I want to find which of the 12 crystals of three elements reaches a transverse speed of sound of 2.28 km/s, within 0.10 km/s. To answer this I calculate one candidate at a time with PBE in VASP. From earlier calculations I already have the mean nearest-neighbour distance of every candidate. They are listed here.

| candidate | mean nearest-neighbour distance (Å) |
|---|---|
| GaBP2 (R3m) | 2.084 |
| LaPd2Sn (P4/mmm) | 3.055 |
| TlMo3N (Pm-3m) | 2.273 |
| TaNbB2 (P4/mmm) | 2.302 |
| CaSnO3 (R-3) | 2.130 |
| Pb2TeSe (P4/mmm) | 3.204 |
| MgSnO3 (R-3) | 2.064 |
| Cd2TeSe (P3m1) | 2.734 |
| MoSi3C4 (P3m1) | 1.912 |
| KMnF3 (cubic perovskite) | 2.300 |
| Ga3As2P (P3m1) | 2.435 |
| ZnCdTe2 (I-42d) | 2.728 |

Earlier results for crystals of three elements show that those with a larger mean nearest-neighbour distance mostly have a lower transverse speed of sound. This relation guides the choice among the candidates. The first candidate is TaNbB2, with a transverse speed of sound of 4.01 km/s. The value lies above the target, which points to a larger mean nearest-neighbour distance. The next candidate is LaPd2Sn, with 3.055 Å, and it yields 1.40 km/s. A straight line through the last two points gives a target mean nearest-neighbour distance of roughly 2.801 Å. Among those left, Cd2TeSe is closest at 2.734 Å, and its result is 1.58 km/s. The value lies below the target, which points to a smaller mean nearest-neighbour distance. The next candidate is Ga3As2P, with 2.435 Å, and it yields 3.04 km/s. A linear estimate from the last two results points to a mean nearest-neighbour distance near 2.591 Å. The closest remaining crystal is ZnCdTe2, at 2.728 Å, which gives 1.78 km/s. I stopped the search at this point. According to the results so far and the rule that guided the selection, a suitable crystal would need a mean nearest-neighbour distance between 2.435 Å and 2.728 Å. No remaining candidate on my list meets that condition. The nearest I reached was 1.78 km/s, for ZnCdTe2, over five runs in total.